### Locating a chosen surface energy among films with (11-20) faces

Which of 17 films with (11-20) faces reaches a surface energy of 0.84 J/m², within 0.02 J/m²? We answer by computing candidates in turn with PBE+D3(BJ) in SIESTA 5.4.2. The table gives the mean nearest-neighbour distance of the candidates, taken from earlier calculations.

| candidate | crystal structure | film | mean nearest-neighbour distance (Å) |
|---|---|---|---|
| KCaCO3F(11-20) | P-6m2 | 12.7 Å | 1.781 |
| Ba2SO(11-20) | R-3m | 6.2 Å | 2.717 |
| CdZnS2(11-20) | R3m | 8.0 Å | 2.373 |
| In2AsP(11-20) | R3m | 4.3 Å | 2.564 |
| ZnHgSeS(11-20) | P3m1 | 8.3 Å | 2.418 |
| ZnSe(11-20) | wurtzite | 11.9 Å | 2.446 |
| Li3As(11-20) | P6/mmm | 9.0 Å | 2.428 |
| HgCdTe2(11-20) | R3m | 9.2 Å | 2.800 |
| RbLaCl4(11-20) | R-3m | 7.6 Å | 2.876 |
| AlInBiSb(11-20) | R3m | 6.9 Å | 2.755 |
| MgCdSeS(11-20) | P3m1 | 12.5 Å | 2.489 |
| Al2PN(11-20) | R3m | 8.6 Å | 1.996 |
| Ag2BrCl(11-20) | R-3m | 7.9 Å | 2.703 |
| SrCaF4(11-20) | R-3m | 4.0 Å | 2.296 |
| ZnCdTe2(11-20) | R3m | 4.5 Å | 2.667 |
| CdHgS2(11-20) | P3m1 | 6.3 Å | 2.523 |
| LuCuIN(11-20) | P3m1 | 5.6 Å | 2.130 |

Previous results on films with (11-20) faces indicate that the surface energy is mostly lower where the mean nearest-neighbour distance is larger. The search relies on this trend. We start with ZnSe(11-20), which gives 0.56 J/m². The value lies below the target, so we move to a smaller mean nearest-neighbour distance. Al2PN(11-20) has 1.996 Å and gives 0.84 J/m². It matches 0.84 J/m² within the tolerance. The search ends after two runs.